Which of 11 crystals of space group P4/mmm has a Fermi velocity of 13.443 ×10⁵ m/s? A deviation of up to 0.300 ×10⁵ m/s is accepted. The Fermi velocity is computed with vdW-DF-C09 in SIESTA, for one crystal after another.

For each candidate, the mean nearest-neighbour distance is already known from earlier calculations. The table shows these values.

```
candidate  mean nearest-neighbour distance (Å)
Al2Cu                                   2.5124
CoCu3                                   2.4527
Fe3Co                                   2.4338
PtRu                                    2.7073
CdSnS2                                  2.7935
V2CN                                    2.0560
HgSnS2                                  2.7994
ZrHfSi2                                 2.6697
LiBi                                    3.1657
PdPt                                    2.7517
ZnSnS2                                  2.7164
```

Earlier results cover crystals of space group P4/mmm. They show that a larger mean nearest-neighbour distance mostly comes with a higher Fermi velocity. The workflow uses this to pick candidates.

The search starts with ZnSnS2. The result is 7.825 ×10⁵ m/s. This result is too low. The next candidate therefore has a larger mean nearest-neighbour distance. It is LiBi, with a mean nearest-neighbour distance of 3.1657 Å. Its result is 13.523 ×10⁵ m/s. This crystal meets the tolerance. The search among candidates is complete.